### Search for a target band gap among films that contain oxygen

Calculations with PBE in Quantum ESPRESSO are used to find which of 17 films that contain oxygen has a band gap of 3.5 eV to within 0.2 eV, treating one candidate at a time.

Values of the mean nearest-neighbour distance from earlier calculations are available for all candidates and are collected below.

| candidate | crystal structure | film | mean nearest-neighbour distance (Å) |
|---|---|---|---|
| LiAlO2(001) | P4_12_12 | 4.7 Å | 1.7415 |
| MgZnO2(110) | P4/mmm | 6.4 Å | 2.1326 |
| K4I2O(100) | I4/mmm | 10.7 Å | 2.8943 |
| SiGeO4(001) | P2_1/c | 4.7 Å | 1.6583 |
| LaYCu2O4(11-20) | – | 8 Å, Y at the surface | 1.9257 |
| LaCuSO(11-20) | P-6m2 | 8.0 Å | 2.1964 |
| Ca3Cu2Cl2O4(101) | I4/mmm | 3.8 Å | 2.1940 |
| NaRuO2(11-20) | R-3m | 4.7 Å | 2.0614 |
| Ag2PdO2(010) | Immm | 4.6 Å | 2.1532 |
| TiSiO4(100) | Pmn2_1 | 5.7 Å | 1.7057 |
| ZnSn2O5(001) | Cmcm | 10.4 Å | 2.0051 |
| GeSnO4(100) | Pmn2_1 | 7.7 Å | 1.9147 |
| CaSO4(110) | F-43m | 9.1 Å | 1.5909 |
| AlGaO3(100) | C2/m | 17.7 Å | 1.8644 |
| PtIrO4(100) | Cmmm | 9.7 Å | 1.9940 |
| LuYV2O8(100) | I-4m2 | 7.1 Å | 1.7945 |
| Ca4ZnO5(110) | I4/m | 21.1 Å | 2.2545 |

The choice of the next candidate is guided by earlier results for films that contain oxygen, in which a larger mean nearest-neighbour distance is mostly accompanied by a smaller band gap. The first crystal taken up is Ag2PdO2(010), and its band gap is found to be 0.0 eV. This is below the target, so a crystal with a smaller mean nearest-neighbour distance is taken next. The choice is CaSO4(110), whose mean nearest-neighbour distance is 1.5909 Å, and it gives 4.0 eV. A linear estimate through the last two points indicates a mean nearest-neighbour distance of about 1.6612 Å for the target. The remaining candidate nearest to this is SiGeO4(001), at 1.6583 Å, which gives 4.1 eV. Against the expected tendency, SiGeO4(001) takes the result further from the target. The mean nearest-neighbour distance evidently does not determine the outcome alone, and the search goes on. To bring the result down, a candidate with a larger mean nearest-neighbour distance is needed. The next calculation is for LuYV2O8(100), with a mean nearest-neighbour distance of 1.7945 Å, and gives 3.1 eV. Joining the last two results by a straight line places the target near a mean nearest-neighbour distance of 1.7400 Å. Among the candidates left, LiAlO2(001) (1.7415 Å) is the closest, and its calculation yields 3.5 eV. This lies within the tolerance, and the crystal is accordingly the one being looked for.